The aim is to find the biaxial strain in the (001) plane at which VWN2 (Pmm2) has a density of 11.304 g/cm³ (tolerance 0.020 g/cm³). Calculations were run with PBE in GPAW. The available settings are limited to 0, +0.8, +1.6 and +2.4 %.

At 0 %, the starting point, the result is 11.431 g/cm³. The value so far is too high. Since stretching a crystal usually lowers its density, the next run used +1.6 %, which gave 11.165 g/cm³. On a straight-line estimate the target falls at about +0.76 %, so the next run is at the nearest setting, +0.8 %. It gives 11.297 g/cm³. The result falls within the tolerance, which completes the search.

The table below lists every run described above, in the order in which they were carried out.

```
strain (%)  density (g/cm³)
0                    11.431
1.6                  11.165
0.8                  11.297
```